Target: a minimum direct gap of 0.476 eV for Si3Sn (Fmm2), within 0.050 eV. Variable: thickness of a hydrogen-capped film with (010) faces. Method: PBEsol in GPAW. The geometries come from an earlier relaxation with r2SCAN. The set of possible settings is fixed. It consists of 4.8, 9.6, 14.5 and 19.3 Å.

Start at 4.8 Å. Result: 1.862 eV. A value that is too high at an end setting leaves one direction open. The search takes that direction. 14.5 Å gives 0.577 eV. Right direction, too short a step. So 19.3 Å is next. Result: 0.447 eV. The result is close enough to the target 0.476 eV. No further run is needed.